**Tuning the mean nearest-neighbour distance of CdHgTeSe (Pmm2) through the biaxial strain in the (010) plane**

To find the biaxial strain in the (010) plane at which CdHgTeSe (Pmm2) attains a mean nearest-neighbour distance of 2.727 Å, within 0.001 Å, we performed a series of PBEsol calculations with VASP. Since runs are possible only at 0, +1, +2 and +3 %, the answer is restricted to these values.

We began at 0 %, where the calculation yields 2.702 Å. It is known that stretching a crystal usually moves its atoms apart. As the current result was too low, this pointed to +2 % as the next setting, and the run there gave 2.718 Å. From a linear estimate through the previous two runs, the target should lie at about +3.1 %. The closest setting that can be used is +3 %, and it gives 2.727 Å. The result is thus within the tolerance, and the search concluded after three runs in total.